We search for the biaxial strain in the (100) plane that brings the volume per atom of GaInSb2 (Cm) to 32.05 Å³ ± 0.10 Å³. All runs use PBEsol in VASP 6.6.1. Only the settings -2.4, -1.2, 0, +1.2 and +2.4 % can be used.

At 0 %, the first run gives 31.51 Å³. The current result is too low. It is known that stretching a crystal usually gives it more volume. This points to +2.4 %, which gives 32.60 Å³. From a straight line through the last two points, the target lies at about +1.2 %. The run at +1.2 % gives 32.04 Å³. The result meets the target of 32.05 Å³ within the tolerance. The search ends after three runs.